Share of Si replaced by Ti as a control parameter for the mean nearest-neighbour distance of SiO2 (P3_121)

The question addressed here is at which share of Si replaced by Ti the mean nearest-neighbour distance of SiO2 (P3_121) reaches 1.62 Å, within 0.01 Å. It is answered by MACE-MPA-0 calculations in MACE 0.3.16. Runs can be performed at 0, 33.3, 66.7 and 100 % and at no other settings.

The search begins at 33.3 %, where the value is 1.65 Å. This is too high, and a single run does not show in which direction to move. A second run is therefore made at 100 %, giving 1.83 Å. Since the last step went the wrong way, the setting is moved to the opposite side, to 0 %, where the value is 1.63 Å. The result is within the tolerance, so the search is complete after three runs.